A crystal with a target density from a set of crystals of space group Fmm2

Which of 12 crystals of space group Fmm2 has a density of 3.8 g/cm³ within 0.3 g/cm³ is determined by PBE calculations in GPAW, one candidate at a time. Known values of the mean atomic mass for the candidates:

```
candidate	mean atomic mass (u)
Zn2Pb2TeSe3	114
TaMo3As4	96
K2SnI3Br3	91
Si3Ge	39
Al3GaSb2As2	68
K2Au2I3F3	91
HfSi3O8	33
V5W3Ge	98
AlGaIn2Sb4	102
K2Au2I3Cl3	96
Ca2Cd2SbAsI2	94
W3GeSn5	135
```

Earlier results for crystals of space group Fmm2 show that those with a higher mean atomic mass mostly have a higher density, which guides the choice.

The search begins with K2Au2I3Cl3, at 4.2 g/cm³.

Since the value exceeds the target, K2SnI3Br3 follows, with a lower mean atomic mass (91 u) and a result of 3.7 g/cm³.

The result meets the target of 3.8 g/cm³ within tolerance, and the search ends with this crystal after two runs.